**The biaxial strain in the (001) plane at which HfSnTe2Se2 (Pm) attains a given mean nearest-neighbour distance**

The task is to find the biaxial strain in the (001) plane that brings the mean nearest-neighbour distance of HfSnTe2Se2 (Pm) to 2.753 Å, within 0.001 Å, with r2SCAN+D3(BJ) calculations in VASP. No settings other than -3, -2, -1 and 0 % were accessible to the calculations.

The search starts at -3 %, which gives 2.736 Å.

It is known that stretching a crystal usually moves its atoms apart. As the current value is too low, the next run uses -2 % and gives 2.742 Å.

Drawn through the last two runs, a straight line meets the target at about -0.2 %. The next run is at 0 %, the nearest setting, and gives 2.754 Å.

The result meets the target of 2.753 Å within the tolerance, so the search stops here.